## Finding the thickness of a film with (110) faces that gives CsCl (CsCl type) a chosen band gap

The aim here is to find the thickness of a film with (110) faces at which CsCl (CsCl type) has a band gap of 4.491 eV, within 0.006 eV. The band gap was calculated with PBEsol in GPAW 26.7.0. Only the settings 8.6, 11.5, 14.4 and 17.3 Å are accessible in these calculations.

A first run at 17.3 Å gives 4.513 eV. Because the first run was made at an extreme setting and its value came out too high, the search can move in one direction only. With 11.5 Å, the result is 4.477 eV. Now the target is enclosed by the runs at 11.5 Å and 17.3 Å, and the next run is placed between them, at 14.4 Å. It gives 4.491 eV. This is within the tolerance, so the search is complete.

For reference, every run discussed so far is collected in the following table in the order it was made.

```
thickness (Å)  band gap (eV)
17.3                   4.513
11.5                   4.477
14.4                   4.491
```